Lattice parameter a of HfN (rock salt) as a function of share of Hf replaced by Zr

This search looks for the share of Hf replaced by Zr at which the lattice parameter a of HfN (rock salt) comes to 3.2122 Å, to within 0.0020 Å. PET-OMAD-S calculations, run in UPET 0.3.1. The grid of settings is fixed at 0, 33.3, 66.7 and 100 %, so every run has to use one of these.

Run 1: 100 %, result 3.2183 Å. Too high on the first run, which already used an extreme setting. The search can only continue on the opposite side. 33.3 % gives 3.1975 Å.

The last two runs put the target at about 80 % on a straight line. The closest setting, 66.7 %, gives 3.2125 Å. Close enough to the target of 3.2122 Å. Search finished.

The table gives all runs described here, in chronological order.

| share replaced (%) | a (Å) |
|---|---|
| 100 | 3.2183 |
| 33.3 | 3.1975 |
| 66.7 | 3.2125 |